We searched for the strain along [001] under uniaxial stress that brings the band gap of SiGeO4 (Cmmm) to 2.74 eV within 0.02 eV, using PBE in Quantum ESPRESSO 7.5. We can run at -1.5, 0, +1.5 and +3 % and at no other setting.

Starting at +3 %, we obtain 2.43 eV. Since the first run was already at an end of the range and came out too low, all remaining settings lie on one side. +1.5 % is next and gives 2.58 eV. From a straight line through the last two runs, the estimate is -0.1 %. The run at 0 %, nearest to it, gives 2.74 eV. This lies close enough to the target of 2.74 eV, and the search is complete after three runs.